Search for a given maximum zone-centre phonon frequency without LO shift among crystals of two elements

For 10 crystals of two elements, the maximum zone-centre phonon frequency without LO shift is calculated successively with PBE+D3(BJ) in Quantum ESPRESSO 7.5 until one is found with a value of 228.26 cm⁻¹, within 20.00 cm⁻¹. The following table lists the candidates together with their mean atomic mass, which is already known.

```
candidate    structure  mean atomic mass (u)
BaI2         CdI2 type                   130
SiS2              Ibam                    31
BaI2             P-62m                   130
MgO          rock salt                    20
CdF2          fluorite                    50
CdBr2           P6_3mc                    91
MgTe       zinc blende                    76
AlN        zinc blende                    20
CaBr2        CdI2 type                    67
LaS          rock salt                    85
```

The choice of candidates rests on earlier findings for crystals of two elements, according to which their mean atomic masses and maximum zone-centre phonon frequencies without LO shift mostly vary in opposite directions. Starting with BaI2 (CdI2 type), the calculated maximum zone-centre phonon frequency without LO shift amounts to 98.36 cm⁻¹. As the result is too low, CdBr2 is chosen next, its mean atomic mass of 91 u being lower. It produces 177.14 cm⁻¹. A linear estimate from the last two results puts the target near a mean atomic mass of 66 u. Of the candidates still available, CaBr2, at 67 u, is closest, and its calculation yields 218.26 cm⁻¹. With this value the search is complete, as this crystal meets the requirement.